Which of 11 films with (11-20) faces has a surface energy of 0.37 J/m², within 0.09 J/m²? I calculate the surface energy with LDA in Quantum ESPRESSO 7.5, one candidate at a time. The table shows the mean nearest-neighbour distance of the candidates, taken from earlier calculations.

```
candidate           crystal structure    film  mean nearest-neighbour distance (Å)
LiTaO3(11-20)                     R3c   7.6 Å                                1.888
Cd5Te4S(11-20)                    R3m   6.7 Å                                2.658
WMoN2(11-20)                 P6_3/mmc   7.0 Å                                2.090
YCoO3(11-20)                     R-3c  10.6 Å                                1.920
PdSb(11-20)                 NiAs type   4.1 Å                                2.584
TiVCN(11-20)                      R3m   5.8 Å                                1.937
GaInAsN(11-20)                    R3m   3.7 Å                                2.023
LiZnSb(11-20)                  P6_3mc   4.3 Å                                2.576
RbScO2(11-20)                    R-3m   6.4 Å                                2.180
Al2Ga3As2P3(11-20)                R3m   5.8 Å                                2.351
Cu2Au(11-20)                CdI2 type   4.1 Å                                2.445
```

For films with (11-20) faces, earlier results suggest that the surface energy is mostly lower where the mean nearest-neighbour distance is larger. I let this guide the search. First I calculate YCoO3(11-20), which gives 1.60 J/m². Too high, so the next candidate should have a larger mean nearest-neighbour distance. I pick RbScO2(11-20), with 2.180 Å, which gives 0.98 J/m². If I draw a straight line through the last two results, the target falls at a mean nearest-neighbour distance of about 2.436 Å. The closest remaining candidate is Cu2Au(11-20), at 2.445 Å, and it yields 1.67 J/m². The result for Cu2Au(11-20) moved away from the target, against the rule of thumb, so the mean nearest-neighbour distance is not all that counts. I carry on with the search. Since the value is too high, I choose a crystal with a larger mean nearest-neighbour distance, namely Cd5Te4S(11-20) at 2.658 Å. Its result is 0.36 J/m². With this crystal I have found the one with 0.37 J/m², after four runs in all.